The search concerns 10 crystals that contain osmium. The aim is to find one with a heat capacity at 300 K of 23.84 J/(K·mol of atoms) ± 0.08 J/(K·mol of atoms), calculating the candidates one at a time with PET-OMAD-S in UPET.

Values of the mean nearest-neighbour distance from earlier calculations are given below for all candidates.

| candidate | structure | mean nearest-neighbour distance (Å) |
|---|---|---|
| AlOs | CsCl type | 2.59 |
| Al4RuOs | Cmmm | 2.59 |
| LaOs2Si2 | I4/mmm | 2.56 |
| OsAs2 | Pnnm | 2.44 |
| Al2RuOs | P4/mmm | 2.58 |
| ScOs2 | P6_3/mmc | 2.68 |
| OsO2 | rutile | 1.94 |
| OsTe2 | Pa-3 | 2.65 |
| Al4NiOs3 | Im-3m | 2.57 |
| Nb3Os | Pm-3n | 2.63 |

In earlier results for crystals that contain osmium, the mean nearest-neighbour distance and the heat capacity at 300 K mostly rise together: a larger mean nearest-neighbour distance comes with a higher heat capacity at 300 K. The search uses this.

Al4NiOs3 is calculated first and gives a heat capacity at 300 K of 22.40 J/(K·mol of atoms). This is too low, so a crystal with a larger mean nearest-neighbour distance is next: ScOs2, with 2.68 Å. It gives 23.97 J/(K·mol of atoms). Joining the last two results by a straight line gives a mean nearest-neighbour distance of about 2.67 Å for the target. OsTe2, whose mean nearest-neighbour distance is 2.65 Å, is the nearest remaining choice and gives 23.95 J/(K·mol of atoms). The result exceeds the target. The next candidate should have a smaller mean nearest-neighbour distance, and Nb3Os, at 2.63 Å, is chosen. It yields 23.89 J/(K·mol of atoms). The result matches the target of 23.84 J/(K·mol of atoms) within the tolerance. This crystal is the one looked for.